This section records a search among 13 crystals that contain germanium for one with a density of 5.90 g/cm³, with a tolerance of 0.30 g/cm³. Candidates are calculated one after another with PET-OMat-S using UPET 0.3.1. For every candidate, the mean atomic mass is known in advance:

| candidate | mean atomic mass (u) |
|---|---|
| ZrNi6Si3Ge3 (P-6m2) | 57.35 |
| NiPtIr2Ge4 (Pm) | 116.09 |
| Si3Ge2PbC2 (P3m1) | 57.59 |
| Ni2PdRuGe4 (Pm) | 76.92 |
| RuGe (NiAs type) | 86.85 |
| PtRu3Si3Ge (Pm) | 81.90 |
| GePb3C2 (P6_3mc) | 119.71 |
| LaPd2Ge3 (P6/mmm) | 94.94 |
| Fe6RuGe (P4/mmm) | 63.60 |
| VPtSiGe (Pm) | 86.68 |
| Pt4Si3Ge (Pm) | 117.15 |
| GeSnC2 (P2_1/m) | 53.84 |
| Ge3TeSeS (P3m1) | 76.09 |

Previous work on crystals that contain germanium shows that a higher mean atomic mass usually goes with a higher density. Within crystals that contain germanium, this serves as a guide when choosing which candidate to calculate.

The search starts with RuGe, which gives 9.22 g/cm³. Too high, so the search moves to a lower mean atomic mass. GeSnC2, at 53.84 u, yields 6.09 g/cm³. This is the crystal sought, as its value is close enough to 5.90 g/cm³.